Share of Ti replaced by Zr needed for a given lattice parameter a in TiN (rock salt)

We look for the share of Ti replaced by Zr that brings the lattice parameter a of TiN (rock salt) to 4.371 Å, within 0.020 Å, using PBEsol calculations in Quantum ESPRESSO 7.5. Only the settings 0, 25, 50, 75 and 100 % are available for runs.

Starting at 25 %, the result is 4.313 Å. The value is below the target, but one run cannot show the direction. At 75 % the result is 4.484 Å.

A straight line through the last two runs reaches the target at about 42 %. The nearest available setting is 50 %, which gives 4.405 Å. The search ends without a match. Between 25 % and 50 % the result passes through 4.371 Å, but neither run falls within the tolerance. 50 % comes closest with 4.405 Å, and a straight line between the two results suggests about 41 %.